PBE calculations in Quantum ESPRESSO 7.5 are used to identify, among 11 crystals of space group C2 that contain oxygen, a crystal whose mean nearest-neighbour distance equals 1.627 Å within 0.020 Å. One candidate is calculated at a time.

The table below lists the previously known mean atomic mass of each candidate.

| candidate | mean atomic mass (u) |
|---|---|
| K4IrRuO6 | 45.47 |
| KLiTaNbO6 | 41.59 |
| Li8V2SbAsO12 | 22.75 |
| RbTlBi2O4 | 96.48 |
| SiO2 | 20.03 |
| HfSi3O8 | 32.56 |
| HfSi2O6 | 36.74 |
| Li4IrRuO6 | 34.75 |
| Si2SnO6 | 30.10 |
| HfTi2O6 | 41.14 |
| Li4ZrPbO6 | 35.18 |

In previous results for crystals of space group C2 that contain oxygen, the mean atomic mass and the mean nearest-neighbour distance tend to rise together, so a higher mean atomic mass is taken to indicate a larger mean nearest-neighbour distance when candidates are selected. K4IrRuO6 is calculated first and gives 2.220 Å. As the result is too high, SiO2 is calculated next, its mean atomic mass of 20.03 u being lower. It yields 1.628 Å. With this value, the target of 1.627 Å is reached, and this crystal was taken as the answer after two runs.